**The maximum zone-centre phonon frequency without LO shift of crystals that contain beryllium: a search for a target value**

Our question: which of 11 crystals that contain beryllium has a maximum zone-centre phonon frequency without LO shift of 246 cm⁻¹, within 10 cm⁻¹? We calculate the maximum zone-centre phonon frequency without LO shift for one candidate at a time, with PBEsol in VASP. Before we start, here is the volume per atom of each candidate, taken from earlier calculations.

```
candidate    structure  volume per atom (Å³)
Be2Hg3Se4S       I-4m2                  22.9
BeAl2SiN4        I-42m                   9.4
BeHg2Te2S         Imm2                  26.8
BeHgS2           P-4m2                  19.1
BeSe4S             I-4                  21.1
BaBeTe2           R-3m                  29.3
Zn3Be2Se4S       I-4m2                  19.5
Be2Cd4Te5Se       Pmm2                  28.9
Be5CdTe6          P31m                  23.8
ZnBeTe2           P3m1                  25.0
MgBeC4            Cmmm                  11.0
```

Here a rule from crystals that contain beryllium helps. As the volume per atom goes up, the maximum zone-centre phonon frequency without LO shift mostly goes down in these crystals. We choose accordingly. Our first calculation is for BeHgS2. It gives 531 cm⁻¹. Above the target, so the next candidate should have a larger volume per atom. Be2Hg3Se4S, at 22.9 Å³, gives 496 cm⁻¹. Too high, so the next pick has a larger volume per atom. That is BeHg2Te2S, at 26.8 Å³, and it comes out at 432 cm⁻¹. Since the value exceeds the target, the next candidate should have a larger volume per atom. This is BaBeTe2, at 29.3 Å³, which yields 243 cm⁻¹. So this is the crystal that matches the target of 246 cm⁻¹. The search ends.